This search covered 11 crystals that contain nickel and sought a density of 6.69 g/cm³, within 0.20 g/cm³. Each candidate was calculated individually with PBE using GPAW 26.7.0. The table below gives the known mean atomic mass of each candidate.

| candidate | structure | mean atomic mass (u) |
|---|---|---|
| CsFeNiAs2 | I-4m2 | 79.5 |
| AlNiCu | P3m1 | 49.7 |
| TiNbAl2Ni4 | P4/mmm | 53.7 |
| Co3NiSi8 | C2/m | 38.3 |
| Ni2Pd2Si3Ge | Pm | 60.9 |
| CoNi2Sn6 | I4/mmm | 98.7 |
| Al7Ni | Cmmm | 30.9 |
| InNi2 | P6_3/mmc | 77.4 |
| CoNiSi4 | R-3m | 38.3 |
| In8NiAu | C222 | 117.4 |
| Fe2Co3Ni3 | P4mm | 58.1 |

Candidates were chosen according to earlier findings for crystals that contain nickel, in which a higher mean atomic mass mostly accompanied a higher density.

1. The calculation for In8NiAu, the first candidate, yielded 8.00 g/cm³.
2. The value lay above the target, and the search moved to a lower mean atomic mass. The candidate CoNi2Sn6, with a mean atomic mass of 98.7 u, gave 8.04 g/cm³.
3. Against the expected tendency, CoNi2Sn6 gave a value further from the target. The mean atomic mass was therefore not the only factor, and the search went on. To lower the result, we selected InNi2, whose mean atomic mass of 77.4 u was lower, and obtained 9.13 g/cm³.
4. The calculation for InNi2 departed from the rule of thumb and moved the result away from the target, showing that more than the mean atomic mass mattered. We continued the search. Since the value exceeded the target, the next candidate was chosen with a lower mean atomic mass. The calculation for Co3NiSi8 (38.3 u) yielded 4.91 g/cm³.
5. The last two results, joined by a straight line, pointed to a mean atomic mass of about 54.8 u. Among those left, TiNbAl2Ni4 was closest at 53.7 u, and it gave 6.78 g/cm³.

This value fell within the tolerance, so the crystal was accepted and the search was concluded.